Screening crystals that contain tungsten for a specified formation energy

The search covers 9 crystals that contain tungsten, of which one with a formation energy of 0.2961 eV/atom, to within 0.0300 eV/atom, is required. Each candidate is calculated individually with MACE-MPA-0 in MACE 0.3.16.

The table below lists the mean nearest-neighbour distance of each candidate, taken from earlier calculations.

| candidate | mean nearest-neighbour distance (Å) |
|---|---|
| TaWSi4 (P4/mmm) | 2.63 |
| Ta3Co2WMo3 (R3) | 2.67 |
| Nb3W5 (Im-3m) | 2.79 |
| TiWSi2 (P-6m2) | 2.61 |
| MnW (R-3m) | 2.69 |
| CoW6Mo (P-6m2) | 2.71 |
| Ta6WSi7 (C2/m) | 2.47 |
| TiAl2Co2W (Imm2) | 2.50 |
| AgIrW2 (Pmm2) | 2.75 |

For crystals that contain tungsten, earlier results suggest that a larger mean nearest-neighbour distance usually accompanies a higher formation energy, and the candidates are chosen with this in mind. The first candidate is Ta3Co2WMo3, for which the formation energy comes out as 0.0870 eV/atom. The result lies below the target. A candidate with a larger mean nearest-neighbour distance is therefore selected, namely AgIrW2, at 2.75 Å, and its calculation yields 0.2792 eV/atom. The result matches the target of 0.2961 eV/atom, so this crystal is the one sought.